**A screen of crystals of space group Amm2 by effective electron mass**

This page records a search among 15 crystals of space group Amm2 for an effective electron mass of 0.452 mₑ (tolerance 0.030 mₑ). Each candidate was calculated individually with LDA as implemented in CP2K.

The band gap of each candidate is known from earlier calculations and is listed in the table below.

```
candidate    band gap (eV)
GaB5P3N3              0.40
InB5P3N3              0.30
AlB5P3N3              0.41
PbTiO3                1.78
ZrTiAl4O10            3.16
Al2GaB3N6             1.83
Cd2Ag2AsPO8           0.47
ZrSn2Pb3O9            2.45
Mg2Zn2TeS3            0.84
Al4GaIn3As8           0.77
Ga8As5P3              0.87
Mg3ZnTeS3             1.50
MgSn3O4               0.67
AlGaIn2AsP3           0.68
Zn3HgTe4              0.66
```

Within crystals of space group Amm2, the band gap and the effective electron mass have mostly risen together in earlier results, those with a larger band gap having a larger effective electron mass. The next candidate is chosen accordingly.

The first candidate is GaB5P3N3, whose effective electron mass comes out as 0.142 mₑ.

To raise the result, a candidate with a larger band gap is needed. AlGaIn2AsP3, at 0.68 eV, gives 0.087 mₑ.

The result for AlGaIn2AsP3 does not follow the expected trend and moves away from the target. The band gap is therefore only a partial guide, and further candidates are considered. The next candidate is Ga8As5P3, selected for its larger band gap of 0.87 eV, since the previous value was too low. Its result is 0.054 mₑ.

With Ga8As5P3, the result departed from the target despite the rule of thumb. Other factors besides the band gap evidently play a part, and the search goes on. To raise the result, a candidate with a larger band gap is needed. Mg3ZnTeS3, at 1.50 eV, gives 0.203 mₑ.

The last two results define a straight line. It reaches the target at a band gap of about 2.55 eV. Among those left, ZrSn2Pb3O9 is closest, at 2.45 eV, and gives 0.472 mₑ.

The result falls within the tolerance, so this crystal is the one that was looked for, and the search ends after five runs.